# Dependence of the transverse strain of CuAuSn2 (Pnnm) on strain along [010] under uniaxial stress

The strain along [010] under uniaxial stress is varied until the calculated transverse strain of CuAuSn2 (Pnnm) comes within 0.1 % of 0.7 %. All runs use r2SCAN in VASP. Results may be obtained at -2, -1, +1 and +2 %, but not at intermediate or other settings.

At +1 %, the first run yields -0.4 %. At this stage the result was too low. It is known that a crystal that is stretched in one direction usually shrinks across it. Accordingly, the search moved to -2 %, where the calculated value was 0.7 %. This satisfies the tolerance. In total the search comprised two runs.